### Screening crystals that contain cadmium for a set Young's modulus

Candidate by candidate, PET-OMat-S calculations in UPET test 10 crystals that contain cadmium for a Young's modulus within 2.0 GPa of 83.0 GPa. Earlier calculations already give the mean nearest-neighbour distance of each candidate, listed below.

```
candidate      structure  mean nearest-neighbour distance (Å)
Zn2Cd3Se2S3           Cm                                2.451
Mg3Zn2BeCd2S8       Cmm2                                2.354
ZnCdSeS             P3m1                                2.444
CdPb3Se2S2           R3m                                2.952
Cd2SiSnP4            I-4                                2.387
Cd2GePbO6             R3                                2.032
CdHg5Te2Se2S2         C2                                2.691
Cd12Te2Se9S           Cm                                2.679
CdAg2SiSe2S2          C2                                2.353
Be4CdTe5           I-4m2                                2.505
```

The search draws on a trend in earlier results for crystals that contain cadmium. Those with a larger mean nearest-neighbour distance mostly show a lower Young's modulus.

The first candidate is Cd12Te2Se9S, and its Young's modulus comes out at 40.3 GPa.

To raise the value, we try Cd2SiSnP4, with a mean nearest-neighbour distance of 2.387 Å, which is smaller. It returns 84.0 GPa.

This crystal fits the target, and the search finishes after two runs.